# Finding a crystal with a wanted formation energy among crystals that contain zirconium

This search goes through 15 crystals that contain zirconium looking for a formation energy of -1.6405 eV/atom within 0.1000 eV/atom. The formation energy of each candidate comes from a separate SevenNet-l3i5 calculation in SevenNet 0.13.0.

Earlier calculations give the mean nearest-neighbour distance of all candidates, collected in the following table.

```
candidate	mean nearest-neighbour distance (Å)
Zr3Hf2S10 (C2/m)	2.573
Sr2ZrTiO6 (Amm2)	2.079
MgZrInRu (F-43m)	2.915
Zr5TiN6 (P-3m1)	2.271
Zr4C3N (Pm-3m)	2.350
ZrSiGe2O8 (P3)	1.717
Zr2HfN3 (I4/mmm)	2.258
ZrHfCN (P4/mmm)	2.316
Zr3SiO8 (P-43m)	1.919
Zr3TiO8 (Pmm2)	2.014
ZrHfTi2Si8 (Pm)	2.542
Zr4TiO10 (Immm)	2.173
Zr2HfPb3O9 (P4/mmm)	2.262
ZrTiPb2O6 (Cm)	2.028
ZrHfN2 (P-6m2)	2.277
```

Among crystals that contain zirconium, a larger mean nearest-neighbour distance has mostly gone with a higher formation energy in earlier results, and the search uses this to choose candidates.

Our first calculation is for Zr2HfPb3O9, with a result of -2.4334 eV/atom. That is too low, so we move to a crystal with a larger mean nearest-neighbour distance: ZrHfTi2Si8, at 2.542 Å. It gives -0.5829 eV/atom. The last two results, joined by a straight line, point to a mean nearest-neighbour distance near 2.382 Å. Running Zr4C3N, whose mean nearest-neighbour distance of 2.350 Å is the nearest among those left, gives -1.1113 eV/atom. Above target. Going to a smaller mean nearest-neighbour distance, we calculate Zr5TiN6 (2.271 Å) and get -1.6991 eV/atom. Since the value is within the tolerance, this is the crystal the search was meant to find.